**Selecting one of the crystals with the rock-salt structure by its lattice parameter a**

The search covers 11 crystals with the rock-salt structure. The goal is a lattice parameter a of 5.716 Å, within 0.040 Å. Each candidate is calculated in turn with PBE in VASP 6.6.1.

Known beforehand is the mean atomic mass of every candidate:

```
candidate,mean atomic mass (u)
ZrC,52
CaRu,71
CdH,57
HgTe,164
TeF,73
WS,108
TbMo,127
MoBi,152
PtC,104
MnAs,65
ScS,39
```

Among crystals with the rock-salt structure, those with a higher mean atomic mass mostly have a larger lattice parameter a. Earlier results show this. The search uses it.

The search starts with ScS. The result is 5.221 Å.

That is too low. The next candidate has a higher mean atomic mass. It is TeF, at 73 u, and it gives 5.483 Å.

By a straight line through the last two results, the target lies near a mean atomic mass of 103 u. PtC comes closest among the rest (104 u) and gives 4.470 Å.

Against the rule of thumb, PtC moved the result further from the target. The mean atomic mass alone does not settle it. The search continues. Since the value fell short of the target, HgTe was chosen for its higher mean atomic mass of 164 u. Its result was 6.149 Å.

A linear estimate from the last two results gives a mean atomic mass of about 149 u. The nearest remaining candidate is MoBi, with 152 u. Its result is 5.690 Å.

This crystal matches the target. The search ends after five runs.